Finding the strain along [100] under uniaxial stress that gives Al8Te2Se5S (Pm) a chosen density

The target is a density of 3.55 g/cm³ for Al8Te2Se5S (Pm), within 0.01 g/cm³, and the variable to adjust is the strain along [100] under uniaxial stress. Each run was a calculation with PBE+D3(BJ) in VASP. The calculations were limited to the settings 0, +1.5, +3 and +4.5 %. Any answer therefore refers to one of these values rather than to a point in between.

At 0 %, the first calculation gives 3.61 g/cm³. It is known that stretching a crystal usually lowers its density. As the result up to this point was too high, this pointed towards +1.5 %, which gave 3.59 g/cm³. A straight line through the last two runs reaches the target at about +4.5 %. The nearest available setting is +4.5 %, which gives 3.53 g/cm³. A linear estimate based on the last two runs gives about +3.5 %. The nearest available setting is +3 %, and there the result is 3.56 g/cm³. Since this is within the tolerance, the search stopped at this point, having taken four runs.

The runs are set out below in the order they were done.

| strain (%) | density (g/cm³) |
|---|---|
| 0 | 3.61 |
| 1.5 | 3.59 |
| 4.5 | 3.53 |
| 3 | 3.56 |